### Finding the biaxial strain in the (001) plane that gives La4SeSO4 (P2/m) its target minimum direct gap

At which biaxial strain in the (001) plane does the minimum direct gap of La4SeSO4 (P2/m) hit 2.55 eV, within 0.02 eV? We find out by running PBEsol calculations in Quantum ESPRESSO. The settings available for runs are 0, +1.2, +2.4 and +3.6 %, and only those.

Starting point: +1.2 %, which gives 2.70 eV. Since the result is too high and a single run gives no direction, we add a run at +2.4 %, which gives 2.56 eV. Good enough: it is inside the tolerance band around 2.55 eV, so no further runs are needed.